## Finding a crystal with a target minimum optical phonon frequency among crystals of four elements

Which of 10 crystals of four elements has a minimum optical phonon frequency of 102.06 cm⁻¹, within 3.00 cm⁻¹? We calculate the minimum optical phonon frequency one candidate at a time with PET-OMat-S in UPET.

Earlier calculations give the bulk modulus of each candidate:

\begin{tabular}{lr}
\hline
candidate & bulk modulus (GPa) \\
\hline
MnFe2NiB2 (Fmm2) & 223.69 \\
MnCoPdPt (Pmmm) & 138.96 \\
TiCo4Ir2W (Amm2) & 247.39 \\
Al4CoNiPt2 (P4/mmm) & 172.49 \\
Mg2ZrSnS6 (R3) & 67.43 \\
Hf2Ti2NbN5 (R3m) & 266.44 \\
AlGa2Sb2As (Imm2) & 49.79 \\
BaZrInSi2 (Cmmm) & 52.69 \\
SrAlGaSe4 (P4/nbm) & 25.99 \\
SrNiCuAs2 (I-4m2) & 72.18 \\
\hline
\end{tabular}

Candidates are chosen using a trend seen in earlier results for crystals of four elements. Those with a higher bulk modulus mostly show a higher minimum optical phonon frequency.

The first result, for BaZrInSi2, is 29.95 cm⁻¹. This is too low, so the next candidate has a higher bulk modulus: TiCo4Ir2W, with 247.39 GPa. It gives 102.97 cm⁻¹. That meets the target of 102.06 cm⁻¹ within the tolerance. The search ends here, after two runs.